Finding the strain along [0001] under uniaxial stress that gives Ti5Ge3 (P6_3/mcm) a target transverse strain

The task is to find the strain along [0001] under uniaxial stress at which Ti5Ge3 (P6_3/mcm) has a transverse strain of 0.8 %, within 0.1 %. Calculations with SevenNet-0 in SevenNet 0.13.0 provide the answer. Only the settings -3, -1.5, +1.5 and +3 % are available for runs.

The first run, at +3 %, gives −0.7 %. The current value is too low. From physics we know that a crystal that is stretched in one direction usually shrinks across it, so +1.5 % is the sensible next choice. It yields −0.4 %.

From a linear estimate, the target lies at about −4.5 %. You run the nearest setting, −3 %, which gives 0.8 %. With this result the search is complete.